### Matching a wanted density within crystals of three elements

Search over 12 crystals of three elements for a density of 10.03 g/cm³, within 0.30 g/cm³. One MACE-MPA-0 calculation per candidate, run in MACE.

Already available for all candidates is the mean atomic mass:

| candidate | mean atomic mass (u) |
|---|---|
| CrAl3O6 (R3) | 23 |
| LiMgGa2 (P2/m) | 43 |
| LuTaO4 (Pc) | 70 |
| Ge4TeS3 (Pm-3m) | 64 |
| TaCrC2 (P-6m2) | 64 |
| ZnSiN2 (Pna2_1) | 30 |
| CoRuB2 (P2_1/m) | 45 |
| HfFeB (P-62m) | 82 |
| Hf5TiN6 (C2/m) | 85 |
| KHgTe (C2/m) | 122 |
| ZrZn2In (P4/mmm) | 84 |
| SrGe6N8 (Imm2) | 42 |

For crystals of three elements, earlier results link mean atomic mass and density: where the mean atomic mass is higher, the density is mostly higher as well. This sets the order of the search. First candidate: Hf5TiN6, density 12.46 g/cm³. The result is too high. Moving to a lower mean atomic mass, Ge4TeS3 at 64 u gives 4.84 g/cm³. A straight line through the last two results puts the target at a mean atomic mass of about 78 u. Nearest remaining: HfFeB (82 u), which gives 11.54 g/cm³. Too high, so a crystal with a lower mean atomic mass is next: LuTaO4 (mean atomic mass 70 u). It gives 9.43 g/cm³. Outcome of the search: no match. By the guiding rule and the data, the wanted mean atomic mass lies between 70 u and 82 u, and no untried candidate has a value between these two. Runs made: four runs. Closest value: 9.43 g/cm³, for LuTaO4.